**Setting the lattice parameter a of BN (zinc blende) by variation of pressure**

Target for this series: a lattice parameter a of 3.592 Å for BN (zinc blende), within 0.002 Å, by adjusting the pressure. Calculations are done with PET-MAD-S 1.6 in UPET. The accessible settings are limited to 0, 4, 8, 12 and 16 GPa, and the answer is therefore confined to these values.

A first calculation was made at 0 GPa. It gave 3.605 Å.

Since the value so far is too high and pressure usually shortens the lattice parameters, the search continued with 8 GPa. This run gave 3.579 Å.

The last two results, joined by a straight line, indicate roughly 4.0 GPa. At 4 GPa, the closest setting, the result was 3.592 Å.

The target is thus met within the tolerance, and the search concludes.